The task is to find, among 14 crystals that contain calcium, one with a Young's modulus of 293.64 GPa, to within 8.00 GPa. Each candidate is calculated separately with r2SCAN+rVV10 in the unnamed code.

Values of the mean nearest-neighbour distance for all candidates, known from earlier calculations, are given here.

| candidate | mean nearest-neighbour distance (Å) |
|---|---|
| Ca2ZrTiO6 (P4/mmm) | 2.12 |
| SrCaZr2O6 (Cmmm) | 2.17 |
| Ca4P2O (I4/mmm) | 2.52 |
| CaTiO3 (cubic perovskite) | 2.08 |
| CaZr2PbO6 (Cmmm) | 2.18 |
| Ca4Sb2O (I4/mmm) | 2.67 |
| CaPd5 (P6/mmm) | 2.72 |
| CaBe3O4 (I-42m) | 1.73 |
| Ca4Bi2O (I4/mmm) | 2.70 |
| CaPd5Se (P4/mmm) | 2.63 |
| Ca3SnO (Pm-3m) | 2.60 |
| CaHfAl2O6 (P4/mmm) | 1.96 |
| Ca4SnPbO8 (P2/m) | 2.18 |
| Ca4As2O (I4/mmm) | 2.56 |

For crystals that contain calcium, previous results suggest a simple guide: where the mean nearest-neighbour distance is larger, the Young's modulus is mostly lower. The candidates are picked with this in mind.

The first candidate is Ca4Bi2O, with a Young's modulus of 85.17 GPa. The result falls short, and the next choice is CaHfAl2O6, whose mean nearest-neighbour distance of 1.96 Å is smaller. It yields 372.00 GPa. The last two points, on a straight line, reach the target at a mean nearest-neighbour distance near 2.16 Å. The nearest candidate still untried is SrCaZr2O6 (2.17 Å), which gives 245.09 GPa. A linear estimate from the last two results places the target near a mean nearest-neighbour distance of 2.09 Å. The closest remaining candidate is CaTiO3, at 2.08 Å. It gives 297.04 GPa. The search ends with CaTiO3, whose value of 297.04 GPa meets the target of 293.64 GPa. It took four runs.